Calculations with PET-OMAD-S in UPET were used to establish at which biaxial strain in the (001) plane the mean nearest-neighbour distance of TaNbP2 (Imm2) comes to 2.5203 Å, with a tolerance of 0.0008 Å. Runs can be carried out at 0, +1, +2 and +3 % and at no other settings.

The first setting tested was 0 %, giving 2.5148 Å. As the result is too low and stretching a crystal usually moves its atoms apart, the search was moved accordingly. With +1 %, 2.5200 Å was obtained. The target of 2.5203 Å is thereby met within the tolerance, and the search was stopped.